Question: at which biaxial strain in the (001) plane does the mean nearest-neighbour distance of GeSnS2 (Cm) reach 2.5937 Å, within 0.0020 Å? Answered with LDA calculations in CP2K. The available settings are -1.5, -0.75, 0, +0.75 and +1.5 %, and no runs can be made at other values.

The first run, at 0 %, gives 2.5818 Å. The value is below the target, and the direction is not yet known. Second run at -1.5 % gives 2.6054 Å. On a straight line through the last two runs, the target falls at about -0.76 %. The run at -0.75 %, closest to that, gives 2.5924 Å. This meets the target within the tolerance, and no further runs are needed.